Among 9 crystals that contain zinc, one with a c/a ratio of 1.65 (tolerance 0.02) is wanted. Candidates are calculated singly with r2SCAN in the unnamed plane-wave code. The table below lists the known mean atomic mass for every candidate.

| candidate | mean atomic mass (u) |
|---|---|
| Sr2ZnMoO6 (I4/m) | 43.3 |
| ZnSiP2 (chalcopyrite) | 38.9 |
| ZnS (wurtzite) | 48.7 |
| ZnGeP2 (chalcopyrite) | 50.0 |
| ZnO (wurtzite) | 40.7 |
| Cu2ZnSnS4 (I-4) | 54.9 |
| InGaZnO4 (R3m) | 44.8 |
| Cu2ZnSnSe4 (I-4) | 78.4 |
| ZnSnP2 (chalcopyrite) | 61.5 |

The choice of candidate follows a trend seen in earlier results for crystals that contain zinc: a higher mean atomic mass mostly comes with a larger c/a ratio.

For ZnSnP2, the first candidate, the calculated c/a ratio is 2.00.

Since the value is too high, we choose Cu2ZnSnS4, whose mean atomic mass is lower at 54.9 u. The result is 2.00.

That is too high, so a crystal with a lower mean atomic mass comes next: ZnS, with a mean atomic mass of 48.7 u. It gives 1.64.

The search therefore ends here, with this crystal as the one sought.